The question is at which biaxial strain in the (0001) plane the in-plane stress of Li2TaNbO6 (R3) comes to 3.87 GPa, within 0.40 GPa. It is settled by SevenNet-l3i5+D3(BJ) calculations run in SevenNet. Possible settings: -2, -1, +1 and +2 % only.

First run at -1 % gives -2.14 GPa. Next run: +2 %, chosen because the value is too low and more stretching needs more tensile stress. It gives 4.04 GPa. This is within the tolerance, so the search ends.